**Target surface energy among films with (10-10) faces**

The 9 films with (10-10) faces are searched for a surface energy of 0.27 J/m², within 0.06 J/m², by calculating one candidate at a time with MACE-MPA-0 in MACE. The table lists the mean nearest-neighbour distance of each candidate, as obtained in earlier calculations.

```
candidate        crystal structure    film  mean nearest-neighbour distance (Å)
Zr6ZnSb2(10-10)              P-62m  19.8 Å                                 2.85
PbSnS2(10-10)                 R-3m   4.8 Å                                 2.64
NbMnP2(10-10)                P-3m1   8.6 Å                                 2.37
CoNi2Si6(10-10)              P-3m1  13.1 Å                                 2.30
CoCu(10-10)                  P-3m1   4.4 Å                                 2.43
MnCdTe2(10-10)               P-3m1   3.7 Å                                 2.86
CuSn(10-10)              NiAs type  14.3 Å                                 2.62
AlN(10-10)                P6_3/mmc   8.6 Å                                 1.88
LaZnNi(10-10)                P-62m   6.2 Å                                 2.67
```

Among films with (10-10) faces, those with a larger mean nearest-neighbour distance have mostly had a lower surface energy in earlier results, and the choice of candidates follows this. LaZnNi(10-10) comes first and gives 1.03 J/m². This is too high, so a crystal with a larger mean nearest-neighbour distance comes next: MnCdTe2(10-10), with 2.86 Å. It gives 0.25 J/m². The result is within the tolerance, and this crystal is the one sought.